**Finding the pressure that gives Cs2SrV4O12 (P4/mmm) a chosen maximum zone-centre phonon frequency without LO shift**

Using PBEsol in Quantum ESPRESSO, we look for the pressure that brings the maximum zone-centre phonon frequency without LO shift of Cs2SrV4O12 (P4/mmm) to 1034.95 cm⁻¹, with a tolerance of 2.00 cm⁻¹. The available settings are limited to 0, 1.5, 3 and 6 GPa.

The first run, at 0 GPa, gives 990.03 cm⁻¹. The first run already used a setting at one end of the range, and its result came out too low. That leaves only the settings on one side, so the next run uses 1.5 GPa, which gives 1002.27 cm⁻¹. From a straight line through the previous two runs, the estimate is about 5.5 GPa. The next run is at 6 GPa, as near to it as we can get, giving 1035.90 cm⁻¹. This lies within the tolerance around the target of 1034.95 cm⁻¹, and the search stops after three runs.